In this search, the setting that changes is the strain along [0001] under uniaxial stress, and the goal is a mean nearest-neighbour distance of 2.1704 Å for InAlN2 (R-3m), within 0.0005 Å. All runs use PBE in CP2K 2026.2. The calculations can only be carried out at a fixed set of settings, namely 0, +0.75, +1.5 and +2.25 %.

We begin at 0 %, which gives 2.1642 Å. It is known that stretching a crystal usually moves its atoms apart. Because the result obtained so far is too low, the next run uses +1.5 %, and it yields 2.1707 Å. The value now falls within the accepted range around the target, so the search is complete after two runs. If we interpolate between the runs, the setting for exactly 2.1704 Å comes out at about +1.431 %.